To find the biaxial strain in the (100) plane that gives Cr2AlAs (P2_1) a strain normal to the plane of 2.1 % (within 0.2 %), I ran VASP with PBEsol at several settings. Keep in mind that the settings are limited to -3, -1.5, +1.5 and +3 %.

The starting point was +1.5 %, which gave −1.0 %. So far the value is too low. Since a crystal that is stretched in a plane usually gets thinner across it, the next setting should be −1.5 %. It gives 1.0 %. From the last two runs, a linear estimate gives roughly −3.2 %. So I ran −3 %, the nearest setting. That gave 2.2 %. This lies within the tolerance of the target. The search took three runs.